# Finding the pressure that gives Sn (bcc) a chosen density

Using r2SCAN in VASP, I searched for the pressure at which Sn (bcc) has a density of 7.9 g/cm³, with a tolerance of 0.1 g/cm³. In practice, runs were possible at the following settings and no others: 0, 1.5, 3 and 4.5 GPa.

The search began with a run at 0 GPa, giving 7.3 g/cm³.
It is known that pressure raises the density. As the result up to this point was too low, this pointed towards 3 GPa, which gave 7.7 g/cm³.
The last two runs, joined by a straight line, point to about 4.5 GPa. At 4.5 GPa, the closest setting to that, the value is 7.9 g/cm³.
As this falls within the tolerance, no further runs were needed.

A summary of each run, in the sequence in which they were made, is given in the table below.

| pressure (GPa) | density (g/cm³) |
|---|---|
| 0 | 7.3 |
| 3 | 7.7 |
| 4.5 | 7.9 |